Our goal is a crystal with a Young's modulus of 66.12 GPa, within 0.90 GPa, chosen from 10 crystals of space group Imm2. The calculations use Stillinger-Weber in LAMMPS, and we run them for one candidate at a time.

The table below lists the mean nearest-neighbour distance of each candidate, known from earlier calculations.

```
candidate    mean nearest-neighbour distance (Å)
Zn7SeS6                                   2.3523
Zn4CdTe4Se                                2.5877
Zn3CdHgSe5                                2.4987
Hg3SeS2                                   2.5523
ZnHg2TeS2                                 2.4739
Zn2Hg3Te4Se                               2.6414
Zn3Hg2Se5                                 2.4936
Cd4HgTe3Se2                               2.7174
ZnCd2Hg2Se5                               2.5777
ZnHg4Te5                                  2.7350
```

Earlier calculations on crystals of space group Imm2 show a trend that guides our choice: crystals of this kind with a larger mean nearest-neighbour distance mostly have a lower Young's modulus.

We begin the search with ZnHg4Te5. The result is 41.29 GPa.

Too low. So the next pick has a smaller mean nearest-neighbour distance. ZnHg2TeS2, with 2.4739 Å, gives 64.57 GPa.

Since the value is too low, a crystal with a smaller mean nearest-neighbour distance is chosen next. This is Zn7SeS6, with 2.3523 Å, and it gives 70.17 GPa.

The search has now run its course without finding the crystal it was looking for. Based on the results and the rule we followed, the mean nearest-neighbour distance of that crystal should lie between 2.3523 Å and 2.4739 Å. The remaining candidates all lie outside this range. For reference, the closest result was that of ZnHg2TeS2, at 64.57 GPa.